Aim: the share of Rb replaced by Cs that brings the lattice parameter a of RbBr (rock salt) to 7.038 Å, within 0.020 Å. Method: PBEsol in Quantum ESPRESSO. The protocol allows runs at 0, 25, 50, 75 and 100 % and at no other settings.

I begin with a run at 100 % and obtain 7.188 Å. The first run, at the extreme end of the available settings, gave a result that was too high, so only the settings on one side of it remain. I continue with 50 %, which gives 7.037 Å. This is close enough to 7.038 Å, so no further run is needed.